Target: a maximum zone-centre phonon frequency without LO shift of 250 cm⁻¹, within 20 cm⁻¹. Candidates: 11 crystals of three elements. Method: PET-MAD-S 1.6 in UPET 0.3.1, one candidate per run.

The table lists the bulk modulus for each candidate, taken from earlier calculations.

\begin{tabular}{lrr}
\hline
candidate & structure & bulk modulus (GPa) \\
\hline
Ga2BP3 & Imm2 & 99.7 \\
Zn5Te4Se & Cm & 48.9 \\
Ga5SbAs6 & P31m & 54.4 \\
K2HgAs & P6\_3/mmc & 19.7 \\
Na6ZnGa2 & R-3m & 20.7 \\
HfSi4C5 & I-4 & 203.7 \\
AlMo6Sn & Pm-3 & 191.6 \\
In2CS & R3m & 72.9 \\
KSnP & P6\_3mc & 30.9 \\
InB5N6 & Cm & 247.9 \\
Ti3NbSi4 & Pmmm & 136.5 \\
\hline
\end{tabular}

In earlier results for crystals of three elements, those with a higher bulk modulus mostly have a higher maximum zone-centre phonon frequency without LO shift. The choice of candidate follows this trend. For In2CS, the first candidate, the maximum zone-centre phonon frequency without LO shift comes out as 546 cm⁻¹. Too high, so the search moves to a lower bulk modulus and takes K2HgAs (19.7 GPa), which yields 140 cm⁻¹. A straight line through the last two results puts the target at a bulk modulus of about 34.1 GPa. Of the remaining candidates, KSnP comes nearest, at 30.9 GPa, and gives 305 cm⁻¹. The value exceeds the target, which points to a lower bulk modulus. Na6ZnGa2, with 20.7 GPa, gives 245 cm⁻¹. After four runs, Na6ZnGa2 gives 245 cm⁻¹, meeting the target.